### Screening of films that contain selenium by minimum direct gap

The aim was to find which of 8 films that contain selenium had a minimum direct gap of 3.405 eV, within 0.090 eV. The minimum direct gap was calculated for one candidate at a time with HSE06 in VASP 6.6.1.

Earlier calculations had already given the mean nearest-neighbour distance of every candidate. These values are listed below.

```
candidate	crystal structure	film	mean nearest-neighbour distance (Å)
MgZnSe2(110)	I-42d	6.2 Å	2.436
Ge2TeSe(11-20)	R3m	6.1 Å	2.544
Pb3TeSe2(110)	P2/m	3.8 Å	2.821
AlCdAsSe(11-20)	R3m	4.1 Å	2.429
Sc2SeC(11-20)	R3m	5.6 Å	2.213
ZnAlAsSe(11-20)	R3m	4.0 Å	2.382
Cu2SiSeS2(010)	Imm2	11.0 Å	2.187
MgSnPbSe3(11-20)	P3m1	6.2 Å	2.645
```

Earlier results for films that contain selenium showed that those with a larger mean nearest-neighbour distance mostly had a smaller minimum direct gap. This guided the choice of candidates.

For AlCdAsSe(11-20), the first candidate, the minimum direct gap came out as 3.087 eV. Too low, so the search moved to a smaller mean nearest-neighbour distance, choosing ZnAlAsSe(11-20) at 2.382 Å. It gave 3.357 eV. This crystal met the target within the tolerance, so the search ended here.